This section looks for the strain along [001] under uniaxial stress that gives AlInSbP (Pmm2) a minimum direct gap of 0.264 eV, allowing a tolerance of 0.007 eV. The calculations were carried out with PBE in Elk 10.4.9. Prior to the calculations reported here, each structure was relaxed with PBEsol. Only a fixed set of settings was available for the calculations, namely -1.2, 0, +1.2 and +2.4 %, so the answer has to be one of these.

The first run, at 0 %, gives 0.315 eV. This is too high. One result is not enough to tell which way to move, so a second run was done at +2.4 %, and it gives 0.217 eV. The last two runs, joined by a straight line, point to about +1.2 %. At +1.2 %, the closest setting to that, the value is 0.267 eV. Since this is within the tolerance, the search stopped at this point, having taken three runs.